Find, among 12 films that contain indium, one with an electron affinity of 4.085 eV within 0.050 eV. Each candidate is calculated in turn with r2SCAN in the unnamed plane-wave code.

Below, band gap for each candidate, taken from earlier calculations.

| candidate | crystal structure | film | band gap (eV) |
|---|---|---|---|
| Al3In2P5(100) | Imm2 | 8.0 Å | 1.88 |
| Sc2InN3(010) | Immm | 9.2 Å | 1.58 |
| GaIn3Te4(100) | I-42m | 8.3 Å | 0.75 |
| Ga2InB2Sb5(11-20) | R3m | 8.2 Å | 0.44 |
| Al2GaInN4(100) | I-4 | 6.8 Å | 0.44 |
| AlGaInAs3(10-10) | – | 7 Å, As at the surface | 1.26 |
| AlIn2SbP2(100) | Imm2 | 10.5 Å | 1.03 |
| InBPN(11-20) | P3m1 | 5.1 Å | 0.67 |
| AlInSbAs(11-20) | P3m1 | 6.5 Å | 1.05 |
| In6PN5(10-10) | P31m | 10.9 Å | 0.60 |
| LiInO2(100) | I4_1/amd | 6.5 Å | 2.34 |
| AlGa2InSb4(11-20) | R3m | 11.0 Å | 0.81 |

Earlier results for films that contain indium show that a larger band gap mostly goes with a smaller electron affinity. This guides the choice.

1. Candidate 1 is LiInO2(100), which gives 3.249 eV.
2. Since the value is too low, Sc2InN3(010) follows, its band gap being smaller at 1.58 eV. It yields 2.577 eV.
3. The value for Sc2InN3(010) is further off than before, against the rule of thumb. Band gap is not all that matters, and the search continues. To bring the value up, we choose a smaller band gap. Ga2InB2Sb5(11-20) has 0.44 eV and gives 4.290 eV.
4. By a straight line through the last two points, the target needs a band gap near 0.58 eV. In6PN5(10-10), with 0.60 eV, is closest among the rest and yields 4.470 eV.
5. The result for In6PN5(10-10) moved away from the target, against the rule of thumb, so band gap is not all that counts. The search goes on. To bring the value down, we choose a larger band gap. AlIn2SbP2(100) has 1.03 eV and gives 4.107 eV.

This crystal meets the tolerance and ends the search.